### Which share of Te replaced by Se gives the wanted mean nearest-neighbour distance for Bi2Te3 (R-3m)

The task is to find the share of Te replaced by Se at which the mean nearest-neighbour distance of Bi2Te3 (R-3m) reaches 3.069 Å, within 0.008 Å. Calculations with r2SCAN+D3(BJ) in the unnamed plane-wave code answer it. Only 0, 16.7, 50, 83.3 and 100 % can be used. Other settings are not available for runs.

The search starts at 50 %. The result is 2.995 Å. The value is below the target. One run does not show which way to go. So a second run is made at 0 %, giving 3.095 Å. A straight line through the last two runs reaches the target at about 13 %. The nearest available setting is 16.7 %. It gives 3.055 Å. 0 % and 16.7 % are neighbouring settings. The target of 3.069 Å lies between their results. Neither result is within the tolerance. The closest is 16.7 %, at 3.055 Å. A straight line between the two results reaches the target at about 11 %.

All runs are collected below. The order is the order of calculation.

| share replaced (%) | mean nearest-neighbour distance (Å) |
|---|---|
| 50 | 2.995 |
| 0 | 3.095 |
| 16.7 | 3.055 |